Exercise: at which pressure does the lattice parameter a of ZnS (zinc blende) reach 5.311 Å, within 0.005 Å? We answer this with calculations using AM05 in SIESTA. A calculation is possible at 0, 1.5, 3 and 4.5 GPa, but at no other setting.

At 0 GPa, the first calculation gives 5.403 Å. We have a value that is too high. It is known that pressure usually shortens the lattice parameters. This points to 1.5 GPa as the next setting. That run gives 5.365 Å.

Draw a straight line through the last two results. It meets the target near 3.6 GPa. We run at 3 GPa, the closest setting. The result is 5.336 Å. Fit a straight line to the last two points. The target falls at about 4.3 GPa. So the next run is at 4.5 GPa. It gives 5.310 Å. Done. The setting 4.5 GPa gives 5.310 Å, which meets the target of 5.311 Å.